Among 13 films that contain gallium, the task is to find a crystal whose ionisation energy is 5.446 eV to within 0.070 eV. The ionisation energy is calculated with r2SCAN, in the unnamed code, candidate by candidate.

The mean nearest-neighbour distance of each candidate, from earlier calculations, is listed below.

```
candidate	crystal structure	film	mean nearest-neighbour distance (Å)
GaInAs2(11-20)	R3m	8.3 Å	2.487
Y2ScGaN4(010)	Cm	6.5 Å	2.014
Al2Ga2InSb5(11-20)	R3m	8.8 Å	2.668
InGaZnO4(11-20)	R3m	6.7 Å	1.932
Ga3Sb2P(010)	Imm2	12.5 Å	2.458
ScZnGaO4(11-20)	R3m	4.9 Å	1.908
GaIn2AsP2(010)	Cc	6.2 Å	2.419
GaAlP2(110)	Pmc2_1	10.0 Å	2.314
YGaIn2N4(010)	Cm	8.9 Å	2.027
AlGaIn2P4(010)	Cm	8.0 Å	2.389
Al4GaSb5(11-20)	R3m	4.3 Å	2.610
MgGaInO4(11-20)	R3m	6.7 Å	1.944
Al2GaAsP2(010)	Imm2	3.9 Å	2.305
```

The choice is guided by earlier results for films that contain gallium: where the mean nearest-neighbour distance is larger, the ionisation energy is mostly lower.

Candidate one is Al2Ga2InSb5(11-20): 4.906 eV. Too low, so the search moves to a smaller mean nearest-neighbour distance and takes GaInAs2(11-20), with 2.487 Å. The result is 5.195 eV. The straight line through the two latest results meets the target at a mean nearest-neighbour distance near 2.330 Å. The next candidate, GaAlP2(110) (2.314 Å), returns 5.694 eV. By a linear estimate, the target corresponds to a mean nearest-neighbour distance of about 2.400 Å. Of the remaining candidates, AlGaIn2P4(010) is closest at 2.389 Å. Its result is 5.647 eV. Above target. Next is Ga3Sb2P(010), whose mean nearest-neighbour distance is larger, at 2.458 Å. It returns 4.734 eV. Drawing a straight line through the last two points gives a mean nearest-neighbour distance of roughly 2.404 Å. Nearest among the rest is GaIn2AsP2(010) (2.419 Å), yielding 5.465 eV. That matches the target of 5.446 eV within the tolerance, so this is the crystal looked for, found after six runs.